### CsRbPtCl6 (F-43m): reaching a target effective electron mass by varying the pressure

For CsRbPtCl6 (F-43m), the task is to find the pressure at which the effective electron mass comes to 0.45 mₑ, give or take 0.02 mₑ. The runs were done with PBEsol in GPAW 26.7.0. Keep in mind that we can only run the calculations at 0, 2, 4 and 8 GPa, so the answer has to be one of those settings.

The first run, at 0 GPa, gives 0.76 mₑ. Starting at an extreme setting has a useful consequence here: the value was too high, so every remaining candidate lies on the same side. The next run used 2 GPa and returned 0.61 mₑ.

A linear estimate from the last two runs suggests 4.1 GPa. I ran the nearest available setting, 4 GPa, and got 0.53 mₑ. That step went the right way but not far enough, so the next run is at 8 GPa, further on. It gives 0.45 mₑ. That is within the tolerance, so the search stops here.